Which of 8 point defects in crystals that contain iodine has a maximum gap near the Fermi level of 1.299 eV, within 0.060 eV? To answer this, we run PBE+D3(BJ) calculations in the unnamed code, one candidate at a time. Earlier calculations supply the distance to the site's neighbours for all candidates, and I list them here.

\begin{tabular}{lrrr}
\hline
candidate & crystal structure & defect & mean distance to neighbours (Å) \\
\hline
NbI2O & C2 & 25\% Ta & 1.941 \\
SbI3 & R-3 & Ge-doped, −0.5\% biaxial strain in the (0001) plane, cell of 32 atoms & 2.909 \\
MnPbI4 & R-3m & Cl-doped, cell of 24 atoms & 2.653 \\
BiI & P-1 & S-doped, cell of 32 atoms & 2.635 \\
PbI2 & P6\_3mc & Cu-doped, cell of 24 atoms & 2.928 \\
CdPbI4 & P3m1 & Au-doped, cell of 24 atoms & 3.017 \\
SbI3Cl8 & P-1 & O-doped, cell of 36 atoms & 1.847 \\
Sb2SeSI2 & P2\_1/m & 12.5\% Pb & 3.095 \\
\hline
\end{tabular}

The choice follows a trend from earlier results. In point defects in crystals that contain iodine, the maximum gap near the Fermi level is mostly larger when the distance to the site's neighbours is larger.

For the first candidate, Au-doped CdPbI4, we obtain 1.191 eV. Since the last value is too low, the next candidate is Sb2SeSI2 with 12.5% Pb, with a larger distance to the site's neighbours of 3.095 Å. We obtain 1.286 eV. That is close enough to 1.299 eV, and the search ends with this crystal.